This search goes through 10 crystals of space group P-3m1 to find an elastic constant C33 of 410.2 GPa, within 10.0 GPa. We calculate the elastic constant C33 with LDA in VASP 6.6.1 for one crystal at a time.

Earlier calculations provide the following values of the mean nearest-neighbour distance for the candidates.

<table>
<tr><th>candidate</th><th>mean nearest-neighbour distance (Å)</th></tr>
<tr><td>HfTi2CN2</td><td>2.149</td></tr>
<tr><td>Cs2PdC2</td><td>2.182</td></tr>
<tr><td>Rb2PdC2</td><td>2.121</td></tr>
<tr><td>Si2SeS3</td><td>2.323</td></tr>
<tr><td>K2PdC2</td><td>2.064</td></tr>
<tr><td>Na2PdC2</td><td>1.923</td></tr>
<tr><td>ScAlCu2O4</td><td>1.858</td></tr>
<tr><td>ScInCu2O4</td><td>1.880</td></tr>
<tr><td>MgBe2P2</td><td>2.274</td></tr>
<tr><td>Mg2CdO3</td><td>2.133</td></tr>
</table>

Among crystals of space group P-3m1, a larger mean nearest-neighbour distance mostly goes with a lower elastic constant C33, as earlier results show. The search uses this to choose its candidates.

The search starts with MgBe2P2, whose elastic constant C33 comes out as 192.1 GPa. This is too low, so the next candidate has a smaller mean nearest-neighbour distance: K2PdC2, with 2.064 Å. It gives 311.0 GPa. A straight line through the last two results puts the target at a mean nearest-neighbour distance of about 1.889 Å. Among the crystals left, ScInCu2O4 comes nearest with 1.880 Å, and it gives 400.7 GPa. So the search ends here, with the crystal it looks for.